# Sheets that contain iodine: selection of a crystal with a given ionisation energy

The aim is to identify which of 16 sheets that contain iodine has an ionisation energy of 5.24 eV, within 0.05 eV. The ionisation energy is calculated for one candidate at a time with LDA in GPAW. All structures were relaxed beforehand with PBE+D3(BJ), and these geometries were kept for the present calculations. Earlier calculations provide the band gap for every candidate, as shown below.

```
candidate,form,band gap (eV)
LiInI2Br2,2 layers,1.5
NbI2O,single layer,0.7
BiSbI6,single layer,2.2
NbIBrO,single layer,0.7
BiSbSe2I2,single layer,1.4
MnPbI2Cl2,2 layers,1.5
YIO,single layer,3.4
MgHgI4,2 layers,1.7
CdI2,"turned 180°, I over a deeper I",2.3
YBiI6,2 layers,2.9
PbI2,single layer,2.5
Sb2SeSI2,single layer,1.6
TeI,single layer,0.6
CdPbI4,single layer,2.3
MgZnI4,2 layers,1.9
SnPb3I8,2 layers,2.0
```

The choice of candidates is guided by earlier results for sheets that contain iodine, in which a larger band gap mostly goes with a higher ionisation energy.

A first calculation for LiInI2Br2 gave an ionisation energy of 6.63 eV. Since the value was above the target, NbI2O was tried next, with a smaller band gap of 0.7 eV. The result was 5.27 eV. With this result inside the tolerance, the search among the crystals was concluded after two runs.